# Search for the biaxial strain in the (0001) plane that yields a target density in Zn2SeS (P3m1)

A target density of 5.13 g/cm³ for Zn2SeS (P3m1), within 0.02 g/cm³, is approached by varying the biaxial strain in the (0001) plane, with each run computed using LDA in CP2K. The search was confined to the discrete settings -2.4, -1.2, 0, +1.2 and +2.4 %.

The search is started at -1.2 %, where 5.04 g/cm³ is obtained.

Because stretching a crystal usually lowers its density and the current value was too low, -2.4 % was chosen for the next run, giving 5.13 g/cm³. The target of 5.13 g/cm³ is thus met within the tolerance, and no further runs were required.